Finding a target volume per atom among crystals that contain titanium

Among 14 crystals that contain titanium, the question is which has a volume per atom of 12.206 Å³, within 0.300 Å³. To answer it, candidates are calculated in turn with SevenNet-l3i5 in SevenNet.

Before the search begins, the mean atomic mass is already available for every candidate, as shown below.

```
candidate	structure	mean atomic mass (u)
TiTaMoSi6	P2	54.8
TiVO4	P-42_1m	27.1
TiV4CN4	P3m1	32.0
TiCo6SiGe5	P-6m2	61.0
Zr2TiSiO8	I-4m2	32.2
Ti3CoSi8	Pm-3m	35.6
HfTiBr6	Fm-3m	88.2
HfTiSi2Ge2	C2	71.3
TiAlNiRu	P4mm	58.7
ZrHfTi2N4	C2/m	52.7
TiWO5	I4mm	44.5
La2TiGaO6	R-3	49.1
Zr2Hf2TiN5	R-3m	65.7
Ti3VCN3	P4mm	31.1
```

Within crystals that contain titanium, the volume per atom has mostly been larger where the mean atomic mass is higher, according to earlier results. This rule, limited to crystals that contain titanium, steers the choice of candidates.

1. The search starts with TiCo6SiGe5, which gives 12.770 Å³.
2. Since the result lies above the target, we turn to a crystal with a lower mean atomic mass. This is TiAlNiRu, at 58.7 u, and it gives 13.565 Å³.
3. Contrary to the rule of thumb, TiAlNiRu takes the value further from the target. Clearly the mean atomic mass is not the only factor, and we go on. Since the result lies above the target, we turn to a crystal with a lower mean atomic mass. This is TiTaMoSi6, at 54.8 u, and it gives 14.139 Å³.
4. The rule of thumb fails for TiTaMoSi6, whose result lies further from the target. Something besides the mean atomic mass plays a part, and the search continues. Since the result lies above the target, we turn to a crystal with a lower mean atomic mass. This is La2TiGaO6, at 49.1 u, and it gives 12.329 Å³.

This crystal is the one that was looked for, so the search ends here.